For CoNi2PtSi4 (Pm), the question is which biaxial strain in the (010) plane gives a strain normal to the plane of 1.803 %, within 0.300 %. Calculations with PET-OMat-S, run in UPET, are used to answer it. The runs were limited to -2, -1, +1 and +2 %, and any answer has to be chosen from among these settings.

A first calculation at +2 % yields -3.143 %.

The value so far is too low. Since a crystal that is stretched in a plane usually gets thinner across it, the next setting to try is +1 %, which gives -1.533 %.

From the last two runs, a linear estimate places the target at roughly -1.1 %. The next run is at -1 %, the closest available setting, and yields 1.670 %.

With 1.670 % at -1 %, the target is met, and we stop after three runs.

All runs discussed so far are collected in the following table, in the order they were made.

```
strain (%)  normal strain (%)
2                      -3.143
1                      -1.533
-1                      1.670
```